This search looked for a crystal among 12 crystals that contain strontium with a mean nearest-neighbour distance of 2.13 Å, within 0.01 Å. The mean nearest-neighbour distance was computed one candidate at a time, with rigid-ion Morse in LAMMPS. For all candidates, the mean atomic mass was already available, as shown in the table.

<table>
<tr><th>candidate</th><th>structure</th><th>mean atomic mass (u)</th></tr>
<tr><td>SrCaTi2O6</td><td>Fm-3m</td><td>31.94</td></tr>
<tr><td>SrCaZrTiO6</td><td>F-43m</td><td>36.28</td></tr>
<tr><td>Ba2SrZrSn2O9</td><td>P3m1</td><td>55.66</td></tr>
<tr><td>SrCa3O4</td><td>R-3m</td><td>33.98</td></tr>
<tr><td>BaSrZr2O6</td><td>Imm2</td><td>50.34</td></tr>
<tr><td>Sr2ZrSnO6</td><td>Amm2</td><td>48.12</td></tr>
<tr><td>Sr4Zr3SnO12</td><td>P4/m</td><td>46.74</td></tr>
<tr><td>BaSrO2</td><td>P-3m1</td><td>64.24</td></tr>
<tr><td>SrSnO3</td><td>Imma</td><td>50.87</td></tr>
<tr><td>SrTiAl2O6</td><td>Imm2</td><td>28.54</td></tr>
<tr><td>SrCaTiO4</td><td>I4mm</td><td>34.22</td></tr>
<tr><td>SrCaTi2O6</td><td>Imm2</td><td>31.94</td></tr>
</table>

Earlier results for crystals that contain strontium showed that those with a higher mean atomic mass mostly had a larger mean nearest-neighbour distance, and this was used to guide the choice of candidates.

The search began with SrTiAl2O6. Its mean nearest-neighbour distance came out as 1.91 Å.

The value was too low. The next candidate therefore had a higher mean atomic mass: Sr4Zr3SnO12, with 46.74 u, which gave 2.19 Å.

This was too high, so a crystal with a lower mean atomic mass was chosen next: SrCaZrTiO6, whose mean atomic mass was 36.28 u. It gave 2.13 Å.

The result was within the tolerance, so this crystal was the one looked for.